Looking through crystals that contain barium for the right minimum direct gap

Which of these 11 crystals that contain barium has a minimum direct gap of 1.738 eV, within 0.080 eV? I calculated the minimum direct gap one candidate at a time with SCAN in VASP. The crystal structures were relaxed with r2SCAN beforehand.

The candidates, with their mean atomic mass, which is known already:

```
candidate,structure,mean atomic mass (u)
Ba2SO,Pmma,80.68
BaSrZrHfO6,F-43m,59.07
Ba3HfGeO7,I4mm,64.59
BaSe,rock salt,108.15
BaSrZr2O6,P4/mmm,50.34
Ba2CaWO6,I4/m,59.46
Ba3Zr2HfO9,P4/mmm,61.13
BaO,rock salt,76.66
Ba2CaZr3O9,P-3m1,48.83
Ba2CaSn3O9,P-3m1,54.32
Ba2ZnWO6,Fm-3m,61.99
```

Past results on crystals that contain barium point one way. A higher mean atomic mass usually comes with a smaller minimum direct gap, and that helps decide what to try.

I started with Ba2CaWO6, which gives a minimum direct gap of 3.244 eV.

The result is above the target, so the next candidate should have a higher mean atomic mass. Ba2SO has 80.68 u and comes out at 1.727 eV.

This crystal fits the target of 1.738 eV. The search ends here.